Identifying, among crystals that contain arsenic, a crystal with a given effective electron mass

Which of 8 crystals that contain arsenic comes to an effective electron mass of 0.28 mₑ, within 0.01 mₑ, was determined through successive PBEsol calculations in Elk, one candidate per run. The crystal structures used in these calculations had previously been relaxed with r2SCAN. The table below lists the candidates together with their minimum direct gap, taken from earlier calculations.

| candidate | minimum direct gap (eV) |
|---|---|
| TiIrAs (half-Heusler) | 0.739 |
| GaBSbAs (R3m) | 0.760 |
| SrMg2AsP (P3m1) | 1.755 |
| Al2SbAs (R3m) | 0.406 |
| K2NaAsCl6 (Fm-3m) | 3.219 |
| NbRuAs (half-Heusler) | 1.526 |
| CaMg2AsP (P3m1) | 1.936 |
| TaRuAs (half-Heusler) | 0.879 |

Earlier results for crystals that contain arsenic show that those with a larger minimum direct gap mostly have a larger effective electron mass, and this trend guided the choice.

Starting with Al2SbAs, the calculation gives an effective electron mass of 0.09 mₑ.

The result lies below the target, and the search moves to a larger minimum direct gap. For CaMg2AsP (1.936 eV) the calculation yields 0.38 mₑ.

The straight line connecting the two most recent results reaches the target at a minimum direct gap of about 1.408 eV, so NbRuAs, with 1.526 eV, is calculated next. It gives 0.29 mₑ.

This crystal is therefore the one that was sought, and the search ended there.